Runs with r2SCAN in the unnamed plane-wave code are used to find the strain along [0001] under uniaxial stress at which Mg2ZnO3 (P-3m1) reaches a minimum optical phonon frequency of 134.84 cm⁻¹. A deviation of up to 0.70 cm⁻¹ is accepted. The runs are limited to -1.6, -0.8, 0, +0.8 and +1.6 %.

A run at 0 % comes first. It gives 142.33 cm⁻¹. The value is above the target. The direction is not yet known, so a second run follows at +0.8 %. It gives 138.78 cm⁻¹. Drawing a straight line through the last two results gives about +1.69 %. The nearest setting we can use is +1.6 %. There the value is 135.15 cm⁻¹. This is within the tolerance of the target, 134.84 cm⁻¹. The search ends here, after three runs.